## Finding the biaxial strain in the (11-20) plane that gives In6Ni3Ag (P3m1) a set density

We sought the biaxial strain in the (11-20) plane at which the density of In6Ni3Ag (P3m1) reached 8.922 g/cm³ to within 0.020 g/cm³, using PET-MAD-S 1.6 calculations in UPET 0.3.1. Runs were possible only at -3.6, -2.4, -1.2 and 0 %.

We started at −3.6 %, which gave 9.049 g/cm³.

The value was too high. Since stretching a crystal usually lowers its density, the next run used −1.2 %, which gave 8.807 g/cm³.

From a straight line through the last two points, the target lay at about −2.3 %. The run at −2.4 %, the nearest setting, gave 8.929 g/cm³.

It was within the tolerance, so the search stopped there.

The runs described above are summarised below in chronological order.

```
strain (%)  density (g/cm³)
−3.6                  9.049
−1.2                  8.807
−2.4                  8.929
```